# Tuning the lattice parameter c of TiWO5 (Pmn2_1) through the pressure

The task is to find the pressure at which TiWO5 (Pmn2_1) has a lattice parameter c of 12.159 Å, to within 0.020 Å, using calculations with r2SCAN in the unnamed plane-wave code. Keep in mind that runs are available only at 0, 5, 10 and 15 GPa, so the answer has to be one of these values.

As a starting point we take 5 GPa, and the result is 12.404 Å.

Since the value is too high and pressure usually shortens the lattice parameters, there is no need to test settings on the other side. The next run, at 15 GPa, produces 12.168 Å. This lies within the tolerance of the target, so the search ends here.